For 10 crystals of space group Cmmm, the minimum direct gap is not yet known. The crystal that reaches 6.014 eV, within 0.200 eV, is located by calculating the candidates successively with revPBE in GPAW. Structural relaxation preceded these calculations and was carried out with PBEsol.

The candidates, together with their known mean atomic mass, are as follows:

```
candidate   mean atomic mass (u)
Mg3ZnF8                     24.2
ZnCd3F8                     46.2
GeSnO4                      42.6
TlBiBr4                    122.2
W2MoO9                      50.6
Mg2AlTlCl8                  47.0
TiGeO4                      30.7
Ca3ZnF8                     28.1
Ba2SrTi3O9                  43.3
TlBiI4                     153.5
```

For crystals of space group Cmmm, previous results indicate that the minimum direct gap is mostly smaller where the mean atomic mass is higher. The choice of the next candidate is based on this trend.

The first calculation concerns Mg2AlTlCl8, and the result is 3.970 eV.

A lower mean atomic mass is called for, as the last value was too low. For Ca3ZnF8, with a mean atomic mass of 28.1 u, the calculation gives 5.930 eV.

This crystal is the one sought, and the search concludes after two runs.